## Screening zinc-doped crystals that contain nickel for a target change in volume per atom

Using PET-OMAD-S in UPET, I calculate the change in volume per atom of 10 zinc-doped crystals that contain nickel one at a time until one reaches −0.47 % within 0.05 %.

Earlier calculations provide the distance to the site's neighbours for all candidates, as follows.

```
candidate   crystal structure                                                             defect  mean distance to neighbours (Å)
CoNiSi4                  R-3m                                         Zn-doped, cell of 24 atoms                             2.38
Co3NiSi8                Pm-3m                                         Zn-doped, cell of 24 atoms                             2.38
Ni2B                   I4/mcm                                         Zn-doped, cell of 24 atoms                             2.48
AlNi                     R-3m                                         Zn-doped, cell of 32 atoms                             2.59
NiSi2                    Immm  Zn-doped, +2% biaxial strain in the (110) plane, cell of 24 atoms                             2.42
NiPtIr2Si4                 Pm                                         Zn-doped, cell of 32 atoms                             2.58
NiAs                   Cmc2_1                                         Zn-doped, cell of 36 atoms                             2.53
NiIr2RuSi8               Cmmm                                         Zn-doped, cell of 24 atoms                             2.50
Al2Ni               CdI2 type                                         Zn-doped, cell of 27 atoms                             2.53
Al3Ni                    Pmmm                                         Zn-doped, cell of 32 atoms                             2.71
```

For zinc-doped crystals that contain nickel, earlier results link a larger distance to the site's neighbours to a lower value of change in volume per atom in most cases. I pick candidates with this in mind.

First I calculate Zn-doped CoNiSi4 and get 0.52 %. The result is above the target. Next is Zn-doped Al2Ni, with a larger distance to the site's neighbours of 2.53 Å, which gives −0.49 %. This is the crystal I was looking for, so the search ends here.